This search covers 9 crystals of space group P4/mmm that contain tin and looks for a c-axis Drude plasma energy of 6.9 eV within 0.2 eV, using r2SCAN as implemented in the unnamed plane-wave code for one candidate after another.

For each candidate, the volume per atom is known from earlier calculations and is given in the following table.

| candidate | volume per atom (Å³) |
|---|---|
| InAuSn2 | 24.0 |
| AgAu2Sn | 19.3 |
| CoAuSn4 | 22.1 |
| CoNiSn2 | 15.3 |
| InCuSn2 | 22.7 |
| NiAuSn4 | 22.7 |
| AuPdSn4 | 23.9 |
| AgPd2Sn | 16.9 |
| InAg2Sn | 21.1 |

For crystals of space group P4/mmm that contain tin, earlier results show a c-axis Drude plasma energy that is mostly higher where the volume per atom is larger. We let this guide which candidate to try.

We start with AgPd2Sn, which gives 5.8 eV. That is too low, so next we take a crystal with a larger volume per atom: AgAu2Sn, whose volume per atom is 19.3 Å³. It gives 6.9 eV. Target reached: AgAu2Sn comes out at 6.9 eV, close enough to 6.9 eV.